At which biaxial strain in the (001) plane does the in-plane stress of Cu12Sn3Sb (Pmm2) reach 0.82 GPa, within 0.20 GPa? This is determined by calculations with r2SCAN in VASP 6.6.1. The available settings are limited to -1.5, -0.75, +0.75 and +1.5 %.

Starting at -0.75 %, a value of -1.24 GPa is found.

Result so far: too low. It is known that more stretching needs more tensile stress. Accordingly, +0.75 % was run next and gave 0.77 GPa.

The result lies within the tolerance of the target, so the search was ended after two runs.